## Search over thickness of a film with (110) faces for a chosen mean nearest-neighbour distance of WSiGe (I4mm)

At what thickness of a film with (110) faces does the mean nearest-neighbour distance of WSiGe (I4mm) come to 2.5463 Å within 0.0006 Å? I determined this with PBEsol calculations in GPAW. The available runs cover 4.6, 6.9, 9.2 and 11.5 Å and nothing in between.

Starting at 4.6 Å, I obtain 2.5391 Å.

My first run used a setting at one end of the available range, and the value came out too low. That left only the settings on one side. I ran 9.2 Å next, and it gave 2.5461 Å. That is within the tolerance, so I ended the search here after two runs.